## A search among crystals that contain titanium for a prescribed mean nearest-neighbour distance

Calculations with LDA, performed in SIESTA 5.4.2 for one candidate at a time, are used to find which of 11 crystals that contain titanium has a mean nearest-neighbour distance of 2.53 Å to within 0.03 Å.

For all candidates, the mean atomic mass is available in advance, as shown below.

| candidate | structure | mean atomic mass (u) |
|---|---|---|
| HfTi2VO8 | P2 | 37.76 |
| Ti2NiCu | P2_1/m | 54.49 |
| ZrTiN2 | P-6m2 | 41.78 |
| CdTiO3 | cubic perovskite | 41.65 |
| TiVMoN3 | Imm2 | 39.46 |
| TiMoTe2Se2 | P-6m2 | 92.83 |
| ZrTiAg | P4/nmm | 82.32 |
| Sr2HfTiO6 | I4/m | 49.76 |
| TiAg4Se2S2 | P-42_1m | 77.93 |
| Zr3Ti3Al2Ni | Amm2 | 58.88 |
| Ti3In | Cu3Au type | 64.61 |

The choice of candidates is guided by earlier results for crystals that contain titanium, in which a higher mean atomic mass mostly accompanies a larger mean nearest-neighbour distance.

The first candidate is HfTi2VO8, with a calculated mean nearest-neighbour distance of 1.91 Å.

Since the result is too low, the search moves to a higher mean atomic mass. The candidate TiAg4Se2S2, whose mean atomic mass is 77.93 u, gives 2.42 Å.

The last two results, joined by a straight line, point to a mean atomic mass of about 86.59 u. Calculation for the nearest remaining candidate, ZrTiAg with 82.32 u, returns 2.80 Å.

The screening stops here without a result. Taken together, the computed values and the selection rule indicate a mean atomic mass between 77.93 u and 82.32 u for the wanted crystal, and none of the candidates still untried lies in that range. The value closest to the target of 2.53 Å was 2.42 Å, obtained for TiAg4Se2S2.